## Searching among sheets that contain tellurium for a crystal with a chosen effective electron mass

Which of 8 sheets that contain tellurium has an effective electron mass of 0.543 mₑ, to within 0.020 mₑ? The effective electron mass is calculated for one candidate after another with r2SCAN in VASP. All structures come from an earlier relaxation with r2SCAN+D3(BJ).

From earlier calculations, band gap is already known for each candidate:

\begin{tabular}{lrr}
\hline
candidate & form & band gap (eV) \\
\hline
GaInTeSe & 2 layers & 1.4 \\
BiSbTe2Se & 3 layers & 0.6 \\
Bi2Te2Se & 2 layers & 0.8 \\
Bi2Te2S & 2 layers & 0.9 \\
Mo2TeSe2S & single layer & 1.5 \\
AsPTe3 & 2 layers & 0.5 \\
MoTeSe & 2 layers & 0.7 \\
WMoTeSe3 & 2 layers & 1.1 \\
\hline
\end{tabular}

In earlier results for sheets that contain tellurium, band gap and effective electron mass mostly rise together: a larger band gap goes with a larger effective electron mass. This guides the choice.

1. For the first candidate, AsPTe3, the effective electron mass comes out at 0.090 mₑ.
2. Too low. Next is WMoTeSe3, whose band gap of 1.1 eV is larger, with a result of 0.514 mₑ.
3. Since the result is too low, GaInTeSe is chosen next for its larger band gap of 1.4 eV, and it gives 0.153 mₑ.
4. This moved away from the target. Clearly band gap is not the only factor, as GaInTeSe shows, and the search continues. Since the result is too low, Mo2TeSe2S is chosen next for its larger band gap of 1.5 eV, and it gives 0.552 mₑ.

With this result the crystal that was looked for has been found.